The biaxial strain in the (111) plane that gives SiO2 (Fd-3m) a chosen mean nearest-neighbour distance

Calculations with PBEsol, run in the unnamed code, were used to find the biaxial strain in the (111) plane that brings the mean nearest-neighbour distance of SiO2 (Fd-3m) to 1.613 Å, allowing a deviation of 0.001 Å. For this question the available runs cover -1, -0.5, 0, +0.5 and +1 % only.

The search begins at 0 %, where the result is 1.609 Å. So far the result is too low. It is known that stretching a crystal usually moves its atoms apart, so +0.5 % is the natural next step, and it gives 1.611 Å. A linear estimate from the last two results puts the target near +1.00 %, so the next run is at +1 %, the closest setting available, and gives 1.613 Å. This meets the target of 1.613 Å within the tolerance, and the search is complete.